There are 10 candidates, all crystals that contain tantalum. The goal is a transverse speed of sound of 2.340 km/s, with a tolerance of 0.060 km/s. Calculations use PET-OMat-S in UPET, one crystal at a time. The table below gives the known mean atomic mass of each candidate.

| candidate | structure | mean atomic mass (u) |
|---|---|---|
| Li2TaSbO6 | R-3 | 41 |
| Ta3NbAl8 | P3m1 | 71 |
| Ta4V6SiPb | P-3m1 | 105 |
| Ta3W4Mo | Pm | 172 |
| Ta3NbC4 | C2/m | 85 |
| TaB2 | P6/mmm | 68 |
| Ta2NbC3 | C2/c | 82 |
| ZrTi2TaSi6Ge2 | C2 | 57 |
| TaVCN | Pmn2_1 | 64 |
| Ta2W4Mo | R-3m | 170 |

Earlier results cover crystals that contain tantalum. In these, the transverse speed of sound is mostly lower where the mean atomic mass is higher. The search uses this as a guide.

Candidate one is Ta3NbAl8. Result: 3.213 km/s.

That is too high. The next candidate has a higher mean atomic mass: Ta3NbC4, at 85 u. It gives 3.727 km/s.

The result for Ta3NbC4 moved away from the target. This goes against the rule of thumb. The mean atomic mass alone does not decide the outcome. As the result is too high, a candidate with a higher mean atomic mass is taken next. For Ta2W4Mo (170 u), the calculation gives 2.492 km/s.

The result exceeds the target. So the search moves to a higher mean atomic mass, picking Ta3W4Mo (172 u). The result is 2.363 km/s.

This is the crystal that was looked for. The search took four runs.